### WMo2 (Fmmm): setting the volume per atom by means of biaxial strain in the (100) plane

The question addressed here is which biaxial strain in the (100) plane gives WMo2 (Fmmm) a volume per atom of 15.707 Å³, with a tolerance of 0.040 Å³. The answer is obtained from rev-vdW-DF2 calculations in CP2K 2026.2. Calculations are available only at the following settings: -2, -1, 0, +1 and +2 %.

The first run, at 0 %, gives 15.825 Å³. At this stage the result is too high. It is known that stretching a crystal usually gives it more volume. The search therefore moves to -2 %, where the calculated value is 15.429 Å³. From the last two points, a linear estimate puts the target at roughly -0.6 %. Using -1 %, the nearest available setting, the calculation gives 15.625 Å³. No available setting reproduces 15.707 Å³ within the tolerance. The neighbouring settings -1 % and 0 % bracket the target, and the better of them, -1 %, gives 15.625 Å³. A straight line through both results reaches the target at approximately -0.6 %.